The task is to find the biaxial strain in the (0001) plane that gives TiGeC2 (P6_3mc) a maximum zone-centre phonon frequency without LO shift of 759.3 cm⁻¹, to within 0.6 cm⁻¹. The runs use LDA in Quantum ESPRESSO. Calculations are available only at the following settings: -0.8, 0, +0.8 and +1.6 %.

We start at 0 % and obtain 767.0 cm⁻¹.

The value is above the target, but the direction is not yet known, so we try −0.8 %. This gives 772.2 cm⁻¹.

Reversing direction, the run at +0.8 % gives 763.6 cm⁻¹.

From the last two runs, a linear estimate gives about +1.60 %. The closest available setting, +1.6 %, yields 759.4 cm⁻¹.

Here the result meets the tolerance, and the search ends.

All runs from this section are collected in the following table in the order they were carried out.

```
strain (%)  max. phonon at Γ, no LO shift (cm⁻¹)
0                                          767.0
−0.8                                       772.2
0.8                                        763.6
1.6                                        759.4
```